Which of 12 crystals of three elements has an effective hole mass of 0.580 mₑ, within 0.070 mₑ? Candidates are calculated one after another with r2SCAN in the unnamed code.

Each candidate's band gap, taken from earlier calculations, is shown in the following table.

```
candidate  structure  band gap (eV)
Al6Sb5P         Pmm2          0.986
In2TeS2       I4_1md          1.989
ZnSnP2         I-42d          1.252
SrTiO3      P6_3/mmc          2.243
CsRbO2          Imm2          2.168
Si4GeC5         P3m1          1.808
Al5InAs6        P31m          1.917
MgPb2S3        P-3m1          0.731
ZnCd2Te3      Cmc2_1          1.370
YSc4N5          Immm          0.364
Si7GeSn2          Cm          0.465
MgCN2           R-3m          4.292
```

For crystals of three elements, earlier results show that the effective hole mass is mostly larger where the band gap is larger. This rule guides which candidate comes next.

MgCN2 comes first. Its effective hole mass is 1.169 mₑ. With the result too high, SrTiO3 is chosen for its smaller band gap of 2.243 eV. It returns 1.513 mₑ. The rule of thumb fails for SrTiO3, whose result moved away from the target. The search continues with this in mind, as band gap is not all that matters. Since the result exceeds the target, Al6Sb5P follows, its band gap being smaller at 0.986 eV. The result is 0.285 mₑ. On a straight line through the previous two results, the target falls at a band gap of about 1.288 eV. Next is ZnSnP2 (1.252 eV), giving 0.183 mₑ. Contrary to the rule of thumb, ZnSnP2 lands further from the target. Other factors besides band gap play a part. Since the result falls short of the target, Si4GeC5 follows, its band gap being larger at 1.808 eV. The result is 0.547 mₑ. This is the crystal the search was looking for, found after five runs.